# Tuning the band gap of Ga3AlN4 (P3m1) through the strain along [0001] under uniaxial stress

At which strain along [0001] under uniaxial stress does the band gap of Ga3AlN4 (P3m1) reach 3.69 eV, within 0.01 eV? We answer this with G0W0@PBEsol calculations in VASP. We used crystal structures relaxed earlier with PBEsol. We can run calculations at -1.6, -0.8, 0, +0.8 and +1.6 %, and at no other settings.

We start at 0 %, which gives 3.62 eV.

The result lies below the target. To learn which way to go, we add a run at +1.6 %, which gives 3.44 eV.

A linear estimate from the last two results puts the target near -0.62 %. We therefore run at -0.8 %, the closest available setting, and obtain 3.69 eV.

The result falls within the tolerance, which completes the search in three runs.